The task is to find a crystal with an effective hole mass of 0.80 mₑ, within 0.04 mₑ, among 11 crystals that contain boron. Calculations run one by one with PBEsol in GPAW.

Earlier calculations give the band gap for every candidate. These values are listed here.

| candidate | band gap (eV) |
|---|---|
| Al3Ga2BAs6 (P31m) | 0.6 |
| RbBSe3 (P2_1/c) | 1.5 |
| ScInB2O6 (R-3) | 4.1 |
| LuBSe3 (R-3c) | 1.5 |
| LuBO3 (R-3c) | 5.0 |
| HfCdB2O6 (R-3) | 3.9 |
| B4Sb2AsP (I-42m) | 0.6 |
| Al4BSbAs4 (Imm2) | 0.9 |
| YScB2S6 (R-3) | 1.6 |
| Al2In2BAs5 (Cm) | 0.3 |
| AlInB3N5 (Cm) | 2.0 |

Known trend for crystals that contain boron: band gap and effective hole mass mostly rise together. The choice of candidates follows this. Candidate 1 is LuBSe3. The calculated effective hole mass is 0.45 mₑ. The value is too low, so the search moves to a larger band gap. AlInB3N5 has 2.0 eV, and its result is 0.90 mₑ. A straight line through the last two results puts the target at a band gap of about 1.9 eV. YScB2S6 comes nearest among those left, at 1.6 eV. It gives 0.59 mₑ. No crystal found. Expected band gap: between 1.6 eV and 2.0 eV, going by the results and the rule used to guide the search. No candidate left to try lies in that interval. Best result was AlInB3N5, with 0.90 mₑ.